### A search among crystals that contain platinum for a given maximum atomic spin moment

Among 11 crystals that contain platinum, a crystal with a maximum atomic spin moment of 2.287 μB, within 0.080 μB, is sought. Each candidate is calculated in turn with revPBE using GPAW. All structures were relaxed with PBEsol before these calculations.

Earlier calculations give the following values of density of states near the Fermi level for the candidates.

| candidate | structure | DOS within 0.2 eV of the Fermi level (states/eV per atom) |
|---|---|---|
| FeCo6Pt | P4/mmm | 1.1 |
| MnFeNi3Pt3 | Pmm2 | 0.7 |
| MnCo6Pt | P4/mmm | 1.5 |
| MnPt | P4/mmm | 0.5 |
| VPtSi | half-Heusler | 0.8 |
| Fe3CoNiPt | P4mm | 0.9 |
| FeCoNiPt | Pmmm | 0.7 |
| Fe3NiPt | P4mm | 0.8 |
| Fe2Co3Pt | Cmmm | 0.8 |
| VPt3 | Cu3Au type | 1.1 |
| Co2NiPt3 | Cmmm | 1.1 |

Among crystals that contain platinum, those with a higher density of states near the Fermi level have mostly had a smaller maximum atomic spin moment in earlier results, and the search uses this as a guide.

1. The first candidate is FeCo6Pt, with a calculated maximum atomic spin moment of 2.522 μB.
2. Since the value exceeds the target, a crystal with a higher density of states near the Fermi level is chosen next. This is MnCo6Pt, at 1.5 states/eV per atom, which gives 2.331 μB.

The result agrees with the target of 2.287 μB within the tolerance. The search ends with this crystal.